Crystals that contain germanium with a specified minimum direct gap

Among 11 crystals that contain germanium, a crystal is sought whose minimum direct gap is 2.14 eV ± 0.10 eV. Candidates are calculated one by one with PBE in CP2K 2026.2. Crystal structures were relaxed beforehand with r2SCAN.

The mean atomic mass of each candidate, known beforehand, is given in the table.

| candidate | structure | mean atomic mass (u) |
|---|---|---|
| Sr2MgGe2O7 | P-42_1m | 38.07 |
| GeSiC2 | R3m | 31.18 |
| Ge2SnTe2Se | P3m1 | 99.69 |
| ScTaGe2O6 | Fm-3m | 46.72 |
| La3AgGeS7 | P6_3 | 68.47 |
| SiGeSnSe6 | Cc | 77.03 |
| MgCdGePbO6 | R3 | 51.25 |
| SiGeO4 | Pmma | 27.45 |
| Hf2TiGeO8 | P2 | 50.46 |
| Mg2GeSnO6 | R3 | 33.59 |
| Si3Ge2Sn | P3m1 | 58.04 |

Earlier results for crystals that contain germanium show that those with a higher mean atomic mass mostly have a smaller minimum direct gap. This guides the choice of the next candidate. Calculation begins with SiGeSnSe6, which gives 1.36 eV. Since the value lies below the target, La3AgGeS7 is chosen for its lower mean atomic mass of 68.47 u. It yields 2.12 eV. This is the crystal sought. The search is complete after two runs.